Which of 11 crystals that contain indium has a band gap of 1.50 eV, within 0.04 eV? The band gap is calculated for one candidate at a time, with G0W0@LDA in ABINIT 10.8.3. Each crystal structure was first relaxed with PBEsol, then used in these calculations.

The table lists the known mean atomic mass of each candidate:

| candidate | mean atomic mass (u) |
|---|---|
| ScGaInN3 (P3m1) | 45.25 |
| Ga2InP3 (P3m1) | 57.86 |
| AlIn2P3 (P3m1) | 58.26 |
| ScInN2 (P3m1) | 46.95 |
| AlIn2N3 (P3m1) | 49.77 |
| Sc2InN3 (P-3m1) | 41.13 |
| Al3InP4 (Amm2) | 39.96 |
| ScAlInN3 (P3m1) | 38.13 |
| Y2InN3 (P-3m1) | 55.78 |
| Al2InAsP2 (Cm) | 50.94 |
| AlInAsP (Pmm2) | 61.92 |

The choice is guided by earlier results. In crystals that contain indium, a higher mean atomic mass mostly comes with a smaller band gap.

Candidate one is Ga2InP3. Its calculated band gap is 1.67 eV.

Above target, so the search turns to a higher mean atomic mass. AlInAsP has 61.92 u and gives 1.50 eV.

Close enough. This is the crystal with a result near 1.50 eV, and no more candidates are needed.